# Adjusting the biaxial strain in the (0001) plane to set the mean nearest-neighbour distance of Ti3Pd3Si2Ge (P-62m)

For Ti3Pd3Si2Ge (P-62m), the aim was to find the biaxial strain in the (0001) plane at which the mean nearest-neighbour distance came to 2.5118 Å, to within 0.0030 Å. This was done by calculations with PET-OMat-S, using UPET. Calculations could be performed at -3.6, -2.4, -1.2 and 0 %, and at these settings alone.

The value obtained in the first run, at 0 %, was 2.5272 Å. The current result was too high. As stretching a crystal usually moves its atoms apart, the setting was moved to −2.4 %, where the value came out at 2.4918 Å. A linear estimate from the last two runs placed the target near −1.0 %. The run was made at the nearest available setting, −1.2 %, and gave 2.5101 Å. The result was therefore close enough to the target of 2.5118 Å, and no further runs were made.

The runs described above are listed in the table below in the order in which they were carried out.

```
strain (%),mean nearest-neighbour distance (Å)
0,2.5272
-2.4,2.4918
-1.2,2.5101
```